# Matching a wanted band gap within crystals of space group Cm

Task: among 12 crystals of space group Cm, find one whose band gap is 3.74 eV, within 0.20 eV. Candidates are computed one after another. We use r2SCAN+D3(BJ) in the unnamed plane-wave code. The geometry of each crystal was first relaxed with r2SCAN.

For every candidate, the mean atomic mass is already known. It is listed below.

```
candidate	mean atomic mass (u)
NbIn2SbO8	47.7
In5AsP2N2	73.9
NbGa2SbO8	40.2
Ga6As3P2N	59.9
AlIn6As7	88.6
Mg2Zn3CdO6	37.8
YAl2InO6	35.4
MgCd4Te4S	101.6
La3LuO6	68.8
Sc2NbSbO8	36.0
NbAl2SbO8	33.1
Al2Cd3SnO8	45.6
```

Earlier results for crystals of space group Cm show a pattern. Those with a higher mean atomic mass mostly have a smaller band gap. This guides the choice.

In5AsP2N2 is calculated first. Its band gap is 0.00 eV. Too low. The next candidate needs a lower mean atomic mass. We take NbAl2SbO8, at 33.1 u. The result is 3.76 eV. The search ends with NbAl2SbO8. Its value, 3.76 eV, meets the target. It took two runs.